Finding a wanted elastic constant C13 among crystals that contain cadmium

Among 14 crystals that contain cadmium, you look for an elastic constant C13 of 63 GPa, with a tolerance of 1 GPa. The calculations run one by one in UPET 0.3.1 with PET-OMAD-S.

The following table shows, for each candidate, the volume per atom that earlier calculations report.

| candidate | volume per atom (Å³) |
|---|---|
| Cd2TeSe (P-4m2) | 31.103 |
| Tl2CdTe4 (I-4) | 35.013 |
| BeCdSeS (R3m) | 20.632 |
| LiCdPt6 (P4/mmm) | 14.885 |
| Mg2Cd3Ag3 (P-6m2) | 18.355 |
| CdCu3Se2S2 (P3m1) | 19.818 |
| Cd2HgSe3 (P3m1) | 28.359 |
| BeCd2Se3 (I-4m2) | 23.954 |
| Cd3Si3B2C2 (P-6m2) | 14.185 |
| CdHg5Te3S3 (P3m1) | 29.775 |
| Cd2Hg3Se2S3 (R3m) | 26.416 |
| Cd8Te3SeS4 (P3m1) | 28.507 |
| Zn3CdSe3S (R3m) | 22.891 |
| MgCdS2 (R3m) | 23.627 |

The choice follows a trend from earlier results for crystals that contain cadmium. Where the volume per atom is larger, the elastic constant C13 is mostly lower. First you compute MgCdS2 and get 41 GPa. The result lies below the target. You move to a smaller volume per atom and pick CdCu3Se2S2 (19.818 Å³), which yields 63 GPa. The value is close enough to 63 GPa, so this crystal is the answer.